At which pressure does the volume per atom of Ti2V3MoN6 (P3m1) come to 9.12 Å³, within 0.02 Å³? This is answered by PBE calculations carried out in VASP. The settings available for runs are limited to 0, 5, 10 and 15 GPa.

At 0 GPa, a value of 9.26 Å³ is obtained. It is known that pressure lowers the volume per atom. With the current value too high, 10 GPa was therefore chosen next, and 8.98 Å³ was obtained.

From a straight line through the last two results, the target is expected at about 5.0 GPa. The run at 5 GPa, the nearest possible, gives 9.11 Å³. This result lies within the tolerance of the target value, so no further runs were made.